Task: find the biaxial strain in the (001) plane at which the minimum direct gap of KZnF3 (cubic perovskite) reaches 9.029 eV, within 0.008 eV. Each trial is a G0W0@PBE calculation in VASP 6.6.1. Before these calculations, the structures had been relaxed with another method, PBEsol. Keep in mind that calculations are possible at -0.5, 0, +0.5 and +1 % only.

Starting at +0.5 %, the result is 9.091 eV. The value is too high. One run alone does not tell the direction, so we try 0 % next and get 9.155 eV.

The last two runs, joined by a straight line, point to about +0.98 %. At +1 %, the nearest setting available, the result is 9.028 eV. That is close enough to 9.029 eV: +1 % gives 9.028 eV, and three runs were needed.